This search asks which biaxial strain in the (0001) plane gives RbKSn2O3 (R-3m) a volume per atom of 21.623 Å³, within 0.040 Å³. The calculations are done with PBEsol in VASP 6.6.1. Runs can be done at -1, -0.5, 0, +0.5 and +1 %, but not at any setting in between or beyond.

At 0 %, the first result is 22.009 Å³. The value we have is too high, and we know that stretching a crystal usually gives it more volume. That points us to -0.5 %. This run gives 21.810 Å³. A straight line through the last two runs reaches the target at about -0.97 %. The nearest available setting is -1 %, which gives 21.621 Å³. This run at -1 %, with 21.621 Å³, is close enough to 21.623 Å³, and the search ends here after three runs.